Here's the question. We have 14 crystals of three elements. Which one has a longitudinal speed of sound of 4.80 km/s, within 0.10 km/s? We calculate the longitudinal speed of sound with PET-OMat-S in UPET 0.3.1, one candidate at a time. First, the mean atomic mass. We already have it for all of them:

```
candidate     structure  mean atomic mass (u)
Ta2Co9W             R3m                 89.68
TiMnSi2            P2_1                 39.74
TaSiSn           P3_212                109.25
VAlFe2          Heusler                 47.40
Fe2CoPd            Pmma                 69.26
BaTiGa4          P6/mmm                 77.35
HfAlAu     half-Heusler                134.15
La4C2N5            C2/m                 59.06
VWSi              P-62m                 87.62
TiAlNi6            Pmm2                 53.38
KPd2As2          P4/mmm                 80.36
BaSrMg4          P6_3mc                 53.70
W4Mo3N7            P3m1                 80.09
Mn4Co3Ni         P4/mmm                 56.91
```

Here is a useful trend. Among crystals of three elements, when the mean atomic mass is higher, the longitudinal speed of sound is mostly lower. Earlier results show this. We follow it.

The first run is La4C2N5, and it gives 5.85 km/s.

The value is too high, so we move to a higher mean atomic mass. We take W4Mo3N7 (80.09 u) and get 6.38 km/s.

The result for W4Mo3N7 moved away from the target. That goes against the rule of thumb. So the mean atomic mass isn't all that counts. We keep going. Since the value exceeds the target, the next candidate is HfAlAu, whose mean atomic mass is higher at 134.15 u. Its result is 4.24 km/s.

A linear estimate from the last two results says: mean atomic mass near 120.00 u. The nearest candidate left is TaSiSn, with 109.25 u. Result: 4.83 km/s.

That matches 4.80 km/s. This is the one. It took four runs.